## On the biaxial strain in the (0001) plane required for a given density in GaInN2 (P3m1)

Using VASP 6.6.1 and PBEsol, a series of runs was performed on GaInN2 (P3m1) to locate the biaxial strain in the (0001) plane at which its density equals 6.193 g/cm³ within 0.020 g/cm³. Only the following settings can be computed: 0, +1.5, +3 and +4.5 %.

The search begins at 0 %, where the result is 6.586 g/cm³. The result up to this point is too high. Given that stretching a crystal usually lowers its density, the setting +1.5 % is taken next, and it gives 6.452 g/cm³. A linear estimate from the last two results places the target near +4.4 %, so the next run is made at +4.5 %, yielding 6.206 g/cm³. This result is close enough to the target, within the stated tolerance, and the search ends at this point.